### Which of the crystals of space group Cmcm that contain nitrogen has the shear modulus we want

We're looking among 12 crystals of space group Cmcm that contain nitrogen for one with a shear modulus of 67.3 GPa, to within 4.0 GPa. We work through them one by one, using PET-OMat-S in UPET.

Earlier calculations give us the volume per atom for each candidate, listed here:

```
candidate  volume per atom (Å³)
ScZr3N                     19.3
Nb3GeN                     14.8
HfTi2AlN                   14.9
Zr3VN                      17.1
Fe3GeN                     10.6
ScHf3N                     18.5
ZrTi2N3                    10.6
Ta3GeN                     14.5
YSc3InN5                   12.5
Ti3CN2                      9.8
Zr3BiN                     19.4
Hf3CN2                     12.0
```

Earlier results for crystals of space group Cmcm that contain nitrogen show that those with a larger volume per atom mostly have a lower shear modulus. We can use that to guide the choice.

The first candidate is ScZr3N, which gives 52.3 GPa. Too low. Next is ScHf3N, whose volume per atom is smaller at 18.5 Å³, and it gives 65.0 GPa. So this is the crystal we were looking for.